### Search over the share of Ga replaced by Sc for a target volume per atom of GaInCu2O4 (P-3m1)

The question was at which share of Ga replaced by Sc GaInCu2O4 (P-3m1) would have a volume per atom of 13.467 Å³, to within 0.040 Å³. Calculations with MACE-MPA-0 in MACE 0.3.16 were used to answer it. Because runs were possible at 0, 33.3, 66.7 and 100 % only, the search was restricted to this set of settings.

At 0 %, the first calculation gave 12.947 Å³. The value from the first run was too low, and that run had been made at one end of the range of settings. This left only settings on one side, and of these 33.3 % was run next, giving 13.184 Å³.

From a straight line through the two most recent runs, the target lay at about 73 %. The next run was made at 66.7 %, the nearest available setting, and gave 13.451 Å³. As this was close enough to 13.467 Å³, the search was finished.